## Finding the pressure that gives TaNbN2 (C2/m) a wanted volume per atom

We want the volume per atom of TaNbN2 (C2/m) to come to 10.95 Å³, within 0.02 Å³, by changing the pressure. Calculations with MACE-MPA-0 in MACE 0.3.16 show when it does. Keep in mind that runs can be done at 0, 1.5, 3 and 6 GPa and nowhere in between.

The first run, at 3 GPa, gives 11.19 Å³.

So far the result is too high. We know that pressure lowers the volume per atom, so we move to 6 GPa and get 10.94 Å³. That is close enough to 10.95 Å³, so we stop.